The question is which of 10 films that contain chromium has a net spin moment per atom of 0.507 μB, within 0.060 μB. The net spin moment per atom is calculated with PBEsol in Quantum ESPRESSO 7.5, one candidate after the other. Below is the mean nearest-neighbour distance for each candidate. These values come from earlier calculations.

| candidate | crystal structure | film | mean nearest-neighbour distance (Å) |
|---|---|---|---|
| ZnCrFeCo(110) | F-43m | 6.1 Å | 2.377 |
| CrPdSiSb(10-10) | – | 7 Å, Si at the surface | 2.515 |
| CrTe(10-10) | – | 10 Å, Te at the surface | 2.772 |
| Ti2CrN3(10-10) | P-3m1 | 10.3 Å | 1.957 |
| VCrO4(110) | Cmcm | 9.2 Å | 1.728 |
| CrSn2(0001) | P6_422 | 5.0 Å | 2.816 |
| TaCrC2(10-10) | R-3m | 5.3 Å | 1.925 |
| CrF2(001) | P2_1/c | 9.4 Å | 1.962 |
| Cr2SbTe(11-20) | P-6m2 | 4.0 Å | 2.662 |
| CrAl2FeGe2(001) | P-4m2 | 5.7 Å | 2.562 |

For films that contain chromium, earlier results link the two properties. Those with a larger mean nearest-neighbour distance mostly have a larger net spin moment per atom. The next candidate is chosen on this basis.

Candidate 1 is CrF2(001), with a result of 1.333 μB.

The result is above the target. Next is VCrO4(110), whose mean nearest-neighbour distance is smaller, at 1.728 Å. It gives 0.500 μB.

The search is complete. This is the crystal it was looking for.